Determination of the biaxial strain in the (110) plane giving a set band gap for Al4SbAs2P (I-4)

For Al4SbAs2P (I-4), which biaxial strain in the (110) plane gives a band gap of 0.85 eV within 0.01 eV? Calculations with PBEsol in VASP 6.6.1 decide. Given: calculations can be carried out at 0, +0.8, +1.6 and +2.4 % and at no intermediate or further setting.

First result, at 0 %, is 0.96 eV.

Since the first run already sat at an end of the range and came out too high, every remaining candidate lies on one side of it. Next: +0.8 %. Result: 0.91 eV.

Estimate (straight line, last two runs): +1.76 %. Available setting closest to it: +1.6 %, with 0.86 eV.

This is within the tolerance, and the search ends.